This search targets a strain normal to the plane of 1.003 % (within 0.200 %) for NiPt3Si4 (Pm) by varying the biaxial strain in the (001) plane. All runs use PBEsol in VASP. For this question I was limited to -2, -1, +1 and +2 %.

My first run, at +2 %, gives −1.935 %.

At this point my result was too low. It is known that a crystal that is stretched in a plane usually gets thinner across it, so the next setting I chose was +1 %, and it yielded −0.985 %.

The last two runs, joined by a straight line, put the target at roughly −1.1 %. At −1 %, the nearest available setting, I find 1.028 %.

This is close enough to 1.003 % to meet the tolerance, and I stopped there.